This search goes through 11 crystals that contain ruthenium one at a time, calculating the density of states near the Fermi level with PBEsol in FLEUR, until one reaches 0.68 states/eV per atom within 0.03 states/eV per atom. The geometries used here come from an earlier relaxation with PBE. The mean atomic mass is available for all the candidates, as follows.

| candidate | mean atomic mass (u) |
|---|---|
| TaRu3 (Cu3Au type) | 121 |
| RuBiO3 (R3c) | 72 |
| Co3Ag5Ru2 (P-6m2) | 92 |
| CoNiRu2 (P3m1) | 80 |
| Co2PtRuSi4 (R-3m) | 66 |
| Co3NiRu4 (P4/mmm) | 80 |
| Sr2NbRuO6 (P4/mmm) | 47 |
| Al5Co2Ru3 (C2/m) | 56 |
| NiRuBi2 (P-3m1) | 144 |
| NbRuN2 (P4/mmm) | 55 |
| TiNbRu2 (P4/mmm) | 86 |

The choice is steered by earlier results for crystals that contain ruthenium, in which mean atomic mass and density of states near the Fermi level mostly rise together, a higher mean atomic mass going with a higher density of states near the Fermi level.

1. The first candidate is TaRu3, and its density of states near the Fermi level comes out as 1.15 states/eV per atom.
2. Too high. Moving to a lower mean atomic mass, we try TiNbRu2 (86 u), which gives 0.80 states/eV per atom.
3. The last two results, joined by a straight line, point to a mean atomic mass of about 74 u. Running RuBiO3 (72 u), the nearest remaining, gives 0.69 states/eV per atom.

That matches the target of 0.68 states/eV per atom. Search closed after three runs.